For CO2 (rutile), the pressure giving a band gap of 8.372 eV, to within 0.009 eV, was sought through a series of calculations with HSE06+D3 in VASP 6.6.1. At no setting other than 0, 1, 2 and 4 GPa was a run possible.

The search began at 0 GPa, where the calculation gave 8.323 eV.

At the outermost setting, the first run had returned a value below the target. The search continued on the one remaining side with 1 GPa, which gave 8.375 eV. This met the tolerance, and the search stopped after two runs.